Target: a change in volume per atom of 2.5 %, give or take 0.2 %. Candidates: 15 point defects in crystals that contain tungsten. Method: rev-vdW-DF2 in Quantum ESPRESSO 7.5, one crystal per run.

For every candidate, the distance to the site's neighbours is available from earlier calculations. They are listed below.

```
candidate	crystal structure	defect	mean distance to neighbours (Å)
WMo3Te4Se4	P-6m2	25% Bi	2.9547
CrWSe4	P-6m2	Te-doped, cell of 24 atoms	2.7229
NbWSe2S2	P-6m2	25% Cl	2.5242
NbWMo2Se8	P-6m2	As-doped, cell of 36 atoms	2.5545
ZrWTe3Se	P3m1	Sb-doped, cell of 24 atoms	2.9601
W4Te3S5	P3m1	11.1% Sb	2.7972
TaWTe4	P-6m2	Sb-doped, cell of 24 atoms	2.9549
WSnTe4	P-6m2	25% Sb	2.7883
W2Mo2Te5Se3	P3m1	16.7% V	2.5292
TaWS4	P-6m2	As-doped, cell of 24 atoms	2.6263
TaWSe3S	P3m1	Bi-doped, cell of 24 atoms	2.9912
HfWTe3S	P3m1	Ta-doped, cell of 24 atoms	2.5138
WS2	P6_3/mmc	Br-doped, cell of 24 atoms	2.6548
WSnSe4	P-6m2	6.25% Sb	2.8039
WMoTeSe3	P3m1	Br-doped, cell of 24 atoms	2.6420
```

For point defects in crystals that contain tungsten, earlier results point one way: a larger distance to the site's neighbours mostly comes with a larger change in volume per atom. The choice of candidate follows this.

The first crystal calculated is Bi-doped TaWSe3S. Result: 3.1 %.

Too high, so we go to a smaller distance to the site's neighbours: WMo3Te4Se4 with 25% Bi (2.9547 Å), which gives 2.6 %.

This is the crystal that was sought, with a value matching 2.5 %.